Dependence of the mean nearest-neighbour distance of Cu2O (Pn-3m) on share of Cu replaced by Ag

Calculations with VASP at the PBEsol level are used to find the share of Cu replaced by Ag at which Cu2O (Pn-3m) has a mean nearest-neighbour distance of 1.8280 Å ± 0.0100 Å. Runs exist for 0, 25, 50, 75 and 100 % only. Other settings are not covered.

A first calculation at 100 % gives 2.0367 Å. After the first run, at a boundary setting, the value exceeded the target. The search continues on the one remaining side with 75 %, which yields 1.9311 Å. Fitting a straight line to the last two results puts the target near 51 %. The run at 50 %, the closest available setting, gives 1.9072 Å.

Right direction, insufficient step. Next run at 25 %: 1.8867 Å. The previous step was too small. Going further, to 0 %, gives 1.8323 Å. That lies within the tolerance, so no further runs are made.